### Biaxial strain in the (001) plane and the minimum direct gap of Na2SO4 (Fddd)

For Na2SO4 (Fddd), the biaxial strain in the (001) plane is varied until the minimum direct gap reaches 6.05 eV, within 0.02 eV. Each value comes from r2SCAN in VASP. Runs are restricted to -1.5, 0, +1.5 and +3 %, and no other settings can be requested.

We start at +3 % and obtain 5.79 eV.

+1.5 % is tried next and gives 5.91 eV. It was the only direction left, because the first run used an extreme setting and its value was too low.

From a linear estimate the target lies at about -0.2 %. Running at the nearest setting, 0 %, yields 6.04 eV.

This is within the tolerance, so the search ends.